The task was to determine the pressure that brings the band gap of SnPb6S7 (R-3m) to 0.320 eV within 0.010 eV. I used PBE in SIESTA for this. Runs are possible only at the following settings: 0, 1.5, 3 and 4.5 GPa.

I began at 0 GPa, which gave 0.402 eV. With the extreme setting of the first run giving too high a result, every remaining candidate lay on a single side of it. Of these, 3 GPa was tried next, and the calculation returned 0.233 eV. On a straight line through the two latest runs, the target falls at about 1.5 GPa. The run at 1.5 GPa, the closest available, gave 0.314 eV. With this result the target is met within the tolerance, after three runs.